Screening crystals of space group Pm that contain germanium for a given density of states near the Fermi level

Among 9 crystals of space group Pm that contain germanium, which one has a density of states near the Fermi level of 0.626 states/eV per atom, within 0.010 states/eV per atom? WC calculations in Quantum ESPRESSO are run for one candidate at a time. The calculations use structures relaxed beforehand with PBE.

For every candidate, the mean atomic mass is already known. It is listed below.

| candidate | mean atomic mass (u) |
|---|---|
| Ni3PtSi2Ge2 | 71.6 |
| Ti2Ni2Si3Ge | 46.3 |
| NiPt3Si3Ge | 100.1 |
| NiPtSiGe | 88.6 |
| Nb2Ni2Si3Ge | 57.5 |
| ZrTi3Si3Ge | 49.0 |
| Hf2Ni2Si3Ge | 78.9 |
| Zr2Ni2Si3Ge | 57.1 |
| NiPtIr2Ge4 | 116.1 |

For crystals of space group Pm that contain germanium, earlier results indicate that the density of states near the Fermi level is mostly lower where the mean atomic mass is higher. The search uses this to decide which candidate to try.

The search starts with NiPt3Si3Ge. The result is 0.274 states/eV per atom.

The result is below the target. Ti2Ni2Si3Ge has a lower mean atomic mass (46.3 u) and is tried next. It gives 0.625 states/eV per atom.

This is the one that was looked for, with the target of 0.626 states/eV per atom met.